The goal is to find, among 8 crystals with the hcp structure, one with a maximum zone-centre phonon frequency without LO shift of 116.2 cm⁻¹ to within 6.0 cm⁻¹. We compute the maximum zone-centre phonon frequency without LO shift candidate by candidate, using rev-vdW-DF2 in CP2K 2026.2.

So we start from what earlier calculations give for the volume per atom of each candidate:

| candidate | volume per atom (Å³) |
|---|---|
| Ti | 17.04 |
| Os | 14.05 |
| Re | 14.74 |
| In | 27.54 |
| Hf | 22.42 |
| Al | 16.75 |
| Ru | 13.63 |
| Pd | 15.23 |

So for crystals with the hcp structure, earlier results say the volume per atom and the maximum zone-centre phonon frequency without LO shift mostly move in opposite directions. A larger volume per atom tends to mean a lower maximum zone-centre phonon frequency without LO shift, and we pick on that basis.

The search opens with Al, with a maximum zone-centre phonon frequency without LO shift of 278.3 cm⁻¹.

The value is too high. A crystal with a larger volume per atom is taken next, In (27.54 Å³), and gives 119.7 cm⁻¹.

So this is the crystal we were looking for.